The question was at which uniaxial strain along x the volume per atom of Sn (diamond) reaches 37.8 Å³, within 0.1 Å³. I answered it with PBE calculations in the unnamed plane-wave code. The setup allows runs at -2.39, -2.1, 0 and +2.64 %, but not at any other setting.

The first run, at 0 %, gave 36.9 Å³.

With the current value too low, and given that stretching a crystal usually gives it more volume, the sensible next step was +2.64 %. It produced 37.8 Å³.

With that, the target of 37.8 Å³ is met within the tolerance, and the search is done.